The task is to find which of 9 crystals that contain chlorine has a formation energy of −0.8364 eV/atom, within 0.0800 eV/atom. We calculate the formation energy one candidate at a time with PBE+D4 in CP2K 2026.2.

Earlier calculations give the mean nearest-neighbour distance of each candidate, as listed below.

```
candidate,structure,mean nearest-neighbour distance (Å)
LiAgCl3,R3c,2.512
K3AgCl4,Pm-3m,3.059
Mg2PCl,P-6m2,2.608
LiBiCl4,C2/m,2.635
LaSbN2Cl2,Pmm2,2.405
LiCl,rock salt,2.541
Rb2CaH2Cl2,P4/mmm,2.703
BaCl2,P-62m,3.171
Ba2SrCl6,P-62m,3.115
```

Earlier results show a trend within crystals that contain chlorine. A larger mean nearest-neighbour distance mostly comes with a lower formation energy, which points to the next candidate.

1. The search begins with LiBiCl4. Its formation energy comes out at −1.3666 eV/atom.
2. The value undershoots, so we select LaSbN2Cl2, whose mean nearest-neighbour distance of 2.405 Å is smaller. This gives −0.6810 eV/atom.
3. Fitting a straight line to the last two points gives a mean nearest-neighbour distance of roughly 2.457 Å. Of the remaining crystals, LiAgCl3 comes closest at 2.512 Å. It yields −1.0433 eV/atom.

After three runs, the search stops with no hit. The rule that guides it points to a mean nearest-neighbour distance from 2.405 Å to 2.512 Å, and the remaining candidates all lie outside that window. LaSbN2Cl2 comes closest, with −0.6810 eV/atom.